### Finding the biaxial strain in the (001) plane that gives GeO2 (rutile) the wanted density

Here the target is a density of 6.43 g/cm³ for GeO2 (rutile), within 0.02 g/cm³, and the quantity we vary is the biaxial strain in the (001) plane. Calculations are done with PBEsol in VASP 6.6.1. Keep in mind that calculations are available only at -3.6, -2.4, -1.2 and 0 %, so the answer has to be one of these settings.

The first run, at 0 %, gives 6.14 g/cm³. So far the result is too low. Recall that stretching a crystal usually lowers its density. Following that, we try -1.2 % next and obtain 6.25 g/cm³. Drawing a straight line through the last two results, we expect the target at about -3.2 %. The nearest setting we can use is -3.6 %, and it gives 6.44 g/cm³. That is close enough to the target of 6.43 g/cm³, and the search ends after three runs.